Calculations with PBEsol, run in the unnamed plane-wave code, were set up to find the pressure at which the product of resistivity and mean free path of Ti (fcc) reached 5.08 ×10⁻¹⁶ Ω m², give or take 0.02 ×10⁻¹⁶ Ω m². Only a fixed set of settings was available for the simulations: 0, 4, 8 and 12 GPa.

A first calculation at 0 GPa yielded 5.27 ×10⁻¹⁶ Ω m². An extreme setting opened the search and produced a value above the target. The next step therefore went the only way left, to 4 GPa, where the result was 5.08 ×10⁻¹⁶ Ω m². That was close enough to 5.08 ×10⁻¹⁶ Ω m², and the search ended after two runs.